This search concerned the biaxial strain in its plane needed for MoTe2 (single layer) to reach an ionisation energy of 4.984 eV, within 0.004 eV. The ionisation energy was calculated with PBEsol, using GPAW 26.7.0. Only the settings -1, -0.5, 0, +0.5 and +1 % were available for the runs.

A first run was made at 0 % and gave 4.943 eV. The value lay below the target, but one run did not indicate the direction of change. A second run at -1 % gave 4.903 eV.

A straight line through the last two runs reached the target at about +1.03 %. The nearest available setting was +1 %, which gave 4.986 eV. That value was close enough to 4.984 eV, and no further runs were made. In total the search took three runs.